This section asks one question. What biaxial strain in its plane gives SnS2 (single layer) an electron affinity of 5.626 eV, within 0.006 eV? Runs with PBE in CP2K settle it. Only the settings 0, +0.75, +1.5 and +3 % are available for runs.

First, a run at 0 %. It gives 5.493 eV.
The search started from an extreme setting. That run gave a value that was too low. All remaining settings therefore lie on one side. The next choice was +0.75 %, which gave 5.529 eV.
A straight line through the last two runs reaches the target at about +2.77 %. The nearest available setting is +3 %. It gives 5.623 eV.
This is within the tolerance, and the search ends.